To find a crystal with a maximum gap near the Fermi level of 1.434 eV within 0.100 eV among 13 point defects in crystals that contain titanium, candidates are calculated one after another with PBEsol in VASP.

Earlier calculations provide the change in volume per atom of all candidates, as summarized below.

| candidate | crystal structure | defect | change in volume (%) |
|---|---|---|---|
| TiMnO3 | R3c | Ni-doped, cell of 40 atoms | −0.797 |
| Ti3SiO8 | P-4m2 | N-doped, cell of 24 atoms | 0.835 |
| Sr3HfTi2O9 | Cmmm | Ni-doped, cell of 30 atoms | −2.048 |
| BaTi2PbO6 | I4mm | Zr-doped, cell of 30 atoms | 2.235 |
| TiPN3 | Amm2 | Sb-doped, cell of 30 atoms | 1.367 |
| Li2TiGeO5 | P4/nmm | Ga-doped, cell of 36 atoms | 1.116 |
| HfTiSn2S8 | C2/m | 12.5% N | −6.021 |
| ZrTiO4 | C2/m | Sb-doped, cell of 36 atoms | 1.734 |
| Mg2TiSiO6 | R3 | B-doped, cell of 40 atoms | 1.929 |
| TiSiC2 | P3m1 | 4.17% N | −0.449 |
| Sr2ZrTiO6 | I4/m | 8.33% N | 1.076 |
| MgTiO3 | R3c | Sb-doped, cell of 40 atoms | 1.763 |
| MgTi2CdO6 | R3 | Ta-doped, cell of 40 atoms | 1.277 |

The choice is guided by earlier results for point defects in crystals that contain titanium: in these, a larger change in volume per atom mostly comes with a larger maximum gap near the Fermi level.

1. The first candidate is Ta-doped MgTi2CdO6, with a maximum gap near the Fermi level of 3.178 eV.
2. Since the result exceeds the target, the next choice is Ni-doped Sr3HfTi2O9, whose change in volume per atom of −2.048 % is smaller. It yields 1.131 eV.
3. From a linear estimate, the target should correspond to a change in volume per atom of about −1.556 %. Next is Ni-doped TiMnO3, whose change in volume per atom of −0.797 % is nearest to that, giving 0.390 eV.
4. The result for Ni-doped TiMnO3 moved away from the target, against the rule of thumb, so the change in volume per atom is not all that matters. The search continues. Since the result falls short of the target, the next choice is Sr2ZrTiO6 with 8.33% N, whose change in volume per atom of 1.076 % is larger. It yields 1.449 eV.

This is the crystal that matches 1.434 eV, found after four runs.